# Adjusting the strain along the line at right angles to a shortest lattice vector under uniaxial stress to obtain the required minimum direct gap in InS (single layer)

The aim is to find the strain along the line at right angles to a shortest lattice vector under uniaxial stress at which the minimum direct gap of InS (single layer) reaches 1.94 eV, to within 0.01 eV. This is answered with LDA calculations in the unnamed code. It should be borne in mind that the workflow permits runs at 0, +0.8, +1.6 and +3.2 % alone.

The first run, at 0 %, gives 2.03 eV. The first run was made at one end of the range of settings, and its value came out too high. Only settings on one side of it therefore remain, so +0.8 % was run next, giving 1.98 eV.

The last two points, joined by a straight line, meet the target at around +1.44 %. Taking the nearest available setting, +1.6 %, the result is 1.92 eV. Linear interpolation between the results for +0.8 % and +1.6 % reaches the target of 1.94 eV at about +1.33 %, which is not an available setting. Neither neighbour lies within tolerance, and the nearer result is that of +1.6 %, at 1.92 eV.